Among 13 crystals that contain tantalum we look for a crystal whose elastic constant C33 is 389 GPa to within 10 GPa. Each candidate is calculated separately with PET-OMat-S, using UPET.

The table below gives the volume per atom of every candidate, taken from earlier calculations.

```
candidate	volume per atom (Å³)
Ti2TaNbCo8 (P3m1)	12.4
TaCr4C5 (R-3m)	9.1
Ta2Re3 (R-3m)	16.2
TaW2C3 (P-6m2)	10.9
Li2TaZnO4 (P-6m2)	11.4
ScTaC2 (R-3m)	11.8
TaSnS8 (P422)	22.3
HfTaVC3 (P3m1)	10.9
Ta3NbCo8 (R3m)	12.6
LiTaN2 (R-3m)	12.7
TaCrN2 (P-6)	10.3
ZrTaCN (P4/mmm)	11.7
Ta4V6SiSn (P-3m1)	15.5
```

For crystals that contain tantalum, earlier results suggest that a larger volume per atom usually comes with a lower elastic constant C33, so the choice follows that trend.

The search begins with ScTaC2, and the result is 427 GPa. The result is above the target. The next candidate should have a larger volume per atom, and Ta3NbCo8 (volume per atom 12.6 Å³) gives 385 GPa. This matches the target of 389 GPa within the tolerance. The crystal sought has been found.